This part of the work searches over strain along [001] under uniaxial stress for La3Al3N2O6 (Cm) until its density matches 4.898 g/cm³ to within 0.005 g/cm³, using PBEsol calculations in VASP. For now, the set of settings we can run is limited to -2.4, -1.2, 0, +1.2 and +2.4 %.

At 0 %, the starting point, the result is 4.948 g/cm³. Our current value is too high, and stretching a crystal usually lowers its density. That tells us which side to search, so the next setting was +2.4 %, giving 4.898 g/cm³. With that inside the tolerance, we can stop. The search used two runs altogether.